## Screening crystals that contain vanadium by formation energy

The aim is to find, among 10 crystals that contain vanadium, one with a formation energy of -0.511 eV/atom, give or take 0.060 eV/atom. Candidates are calculated one by one with MACE-MPA-0 in MACE.

Each candidate's volume per atom is available from earlier work, summarised here:

```
candidate  structure  volume per atom (Å³)
VWSi4           Cmmm                 13.16
VSi2          P6_422                 12.62
VGaGeC          P3m1                 15.42
ZrVAl6        P4/mmm                 15.87
NbV           P4/nmm                 15.75
Hf4VCr2N7       C2/m                 10.54
ZrHfVN3         I4mm                 11.15
VMoN2           Pmm2                  9.38
ScVB4           Pmmm                  8.80
VCu3          P4/mmm                 12.31
```

For crystals that contain vanadium, earlier data suggest the volume per atom and the formation energy mostly rise together: a larger volume per atom usually means a higher formation energy. This steers the search.

For the first candidate, ScVB4, the calculated formation energy is -0.788 eV/atom. Below target. Next is Hf4VCr2N7, chosen for its larger volume per atom (10.54 Å³), and it gives -1.306 eV/atom. The result for Hf4VCr2N7 moved away from the target, against the rule of thumb, so volume per atom is not all that counts. The search goes on. Since the value falls short, we turn to VWSi4, with a larger volume per atom of 13.16 Å³. The result is -0.403 eV/atom. By a straight line through the two latest points, the target corresponds to a volume per atom of about 12.85 Å³. We pick VSi2, at 12.62 Å³, and get -0.486 eV/atom. This is the crystal we were looking for, found after four runs.